For TaV4WC6 (P-6) we seek the biaxial strain in the (0001) plane that brings its mean nearest-neighbour distance to 2.124 Å, allowing a tolerance of 0.001 Å. The calculations are run with PBEsol in VASP. Runs are available at -1.6, -0.8, 0, +0.8 and +1.6 % only, so the answer must be sought among these settings.

The first run, at −1.6 %, gives 2.111 Å. As the current value is too low and stretching a crystal usually moves its atoms apart, the search moves to −0.8 %. This gives 2.117 Å. Drawing a straight line through the two most recent results, we expect the target near +0.13 %. We therefore run at 0 %, the closest setting to hand, and obtain 2.124 Å. This is within the tolerance, so the search stops here.